The task is to find which of 12 crystals with the zinc-blende structure has a density of 3.44 g/cm³, within 0.20 g/cm³. We calculate the density for one candidate at a time with PET-OMat-S in UPET 0.3.1.

The following table gives the known mean atomic mass for each candidate.

| candidate | mean atomic mass (u) |
|---|---|
| GaGe | 71.2 |
| BP | 20.9 |
| CdO | 64.2 |
| HgSe | 139.8 |
| HgS | 116.3 |
| CrSb | 86.9 |
| NiN | 36.4 |
| TaGe | 126.8 |
| NiGe | 65.7 |
| ZnTe | 96.5 |
| CuBr | 71.7 |
| YS | 60.5 |

Within crystals with the zinc-blende structure, earlier results link the two properties. Crystals with a higher mean atomic mass mostly have a higher density, and we pick the next candidate with this in mind.

1. The first candidate is CrSb, and its density comes out as 5.02 g/cm³.
2. That is too high, so we move to a crystal with a lower mean atomic mass: YS, at 60.5 u. It gives 3.49 g/cm³.

This is the one we were looking for, found after two runs.